# Pressure as a control on the heat capacity at 300 K of LiZnP (half-Heusler)

At which pressure does the heat capacity at 300 K of LiZnP (half-Heusler) come to 21.23 J/(K·mol of atoms), within 0.07 J/(K·mol of atoms)? Calculations with PBEsol in VASP are used to answer this. Runs are possible at 0, 3, 6 and 12 GPa only, so the answer has to be one of these settings.

At 0 GPa, the first run yields 22.04 J/(K·mol of atoms). Starting at the edge of the range produced a result that was too high. The search therefore continues on the one remaining side with 3 GPa, for which the calculation gives 21.62 J/(K·mol of atoms). According to a straight line through the two latest runs, the target should be met near 5.8 GPa. The nearest setting, 6 GPa, gives 21.26 J/(K·mol of atoms). That result lies close enough to 21.23 J/(K·mol of atoms), so no further run is needed.